Task: find the biaxial strain in the (110) plane at which CaHg (CsCl type) has a mean nearest-neighbour distance of 3.2507 Å, within 0.0003 Å. The runs use r2SCAN in the unnamed code. Runs are possible only at 0, +1, +2 and +3 %.

Start at +2 %. The result is 3.2471 Å. The result is too low. To find which way to go, the next run is at +3 %. It gives 3.2402 Å. The last step made things worse. So the next setting is 0 %, on the opposite side. There we get 3.2515 Å. The target lies between the results at 0 % and +2 %. So the next run is at +1 %, between them. It gives 3.2507 Å. That is close enough. The search took four runs.